Using PBE in VASP, the lattice parameter b of Si2SnCO8 (C2) is calculated at several values of the pressure until it comes to 6.3687 Å, within 0.0200 Å. Possible runs are restricted to the settings 0, 2, 4 and 6 GPa.

At 6 GPa the result is 6.2327 Å. So far the result is too low. From physics we know that pressure usually shortens the lattice parameters. Following that, the next run is at 2 GPa, which gives 6.4055 Å. The runs at 2 GPa and 6 GPa lie on either side of the target. We choose 4 GPa between them and obtain 6.3092 Å. The search ends without a match. The target 6.3687 Å lies between the results for 2 GPa and 4 GPa, which are neighbouring settings, but neither result is within the tolerance. The closer one is 2 GPa, with 6.4055 Å. A straight line between the two results reaches the target at about 2.8 GPa.